We want to find the biaxial strain in the (001) plane at which Si7Ge3 (Imm2) has a volume per atom of 22.2 Å³, within 0.1 Å³. The runs are done with PBE in GPAW. Keep in mind that calculations are available only at -1.5, 0, +1.5 and +3 %, so the answer has to be one of these settings.

We start at 0 % and obtain 21.4 Å³. So far the result is too low. Recall that stretching a crystal usually gives it more volume. Following that, we try +1.5 % next and obtain 21.8 Å³.

The linear estimate through the last two runs is about +3.0 %. At +3 %, the nearest setting available, the result is 22.2 Å³. This is within the tolerance, so the search stops here.